The question for BaCaSb4 (Pm) is at which biaxial strain in the (001) plane its mean nearest-neighbour distance reaches 3.1207 Å, within 0.0007 Å. We answer it with PBE calculations in the unnamed plane-wave code. We can run the calculations at -0.8, 0, +0.8 and +1.6 % and at no other settings.

Our first run is at 0 %. It comes out at 3.1148 Å.

So far the result is too low. We know that stretching a crystal usually moves its atoms apart, so that points to +1.6 % as the next setting. It gives 3.1210 Å. Close enough to the target of 3.1207 Å, so we are done after two runs.